The strain along [010] under uniaxial stress at which LiCoF4 (P2_1/c) reaches a chosen transverse strain

The question is which strain along [010] under uniaxial stress gives LiCoF4 (P2_1/c) a transverse strain of -0.681 %, to within 0.070 %, and it is answered by PBE calculations in VASP. Calculations are available only at -2, -1, +1 and +2 %, so the answer has to be chosen from among these settings.

The first run, at -1 %, gives 0.337 %. The result up to now is too high. It is known that a crystal that is stretched in one direction usually shrinks across it, so the setting should be changed in that sense, and we therefore try +1 %, obtaining -0.322 %. A linear estimate based on the last two runs gives about +2.1 %. The nearest possible setting, +2 %, yields -0.658 %. This is within the tolerance, so the search ends here after three runs.